Candidates come from a set of 8 crystals that contain indium, and LAK calculations in VASP give the effective hole mass of each in turn until one reaches 0.69 mₑ, within 0.02 mₑ. The crystal structures come from a prior relaxation with r2SCAN. The following table lists the minimum direct gap for each candidate, taken from earlier calculations.

```
candidate   structure  minimum direct gap (eV)
AlIn5As6           Cm                    0.866
AlInSbP          P3m1                    0.772
ScInN2         P4/nmm                    1.231
Sc2Ga2InN5        R3m                    2.816
AlGaIn3P5        Imm2                    2.058
Al2GaIn5N8         Cm                    1.245
AlInO3           Imma                    2.841
In8As5P3           Pm                    0.872
```

Earlier results for crystals that contain indium show that those with a larger minimum direct gap mostly have a larger effective hole mass. This guides the choice of the next candidate.

The first candidate is AlGaIn3P5, with an effective hole mass of 0.28 mₑ.

Since the value is too low, the next choice is Sc2Ga2InN5, with a larger minimum direct gap of 2.816 eV. The calculation returns 0.69 mₑ.

Sc2Ga2InN5 meets the target with 0.69 mₑ, after two runs.